Here is our question. At which biaxial strain in the (001) plane does the strain normal to the plane of In4SbAs2P (Pm) reach 0.5 %, within 0.1 %? We answer it with PBEsol calculations in VASP. Keep in mind that only a few settings are available. They are -1.5, -0.75, +0.75 and +1.5 %.

Let us start with +0.75 %. The result is -0.5 %.

The current value is too low. Here the physics helps, since a crystal that is stretched in a plane usually gets thinner across it. The next setting is therefore -0.75 %. It gives 0.5 %. This is within the tolerance. So the search stops here.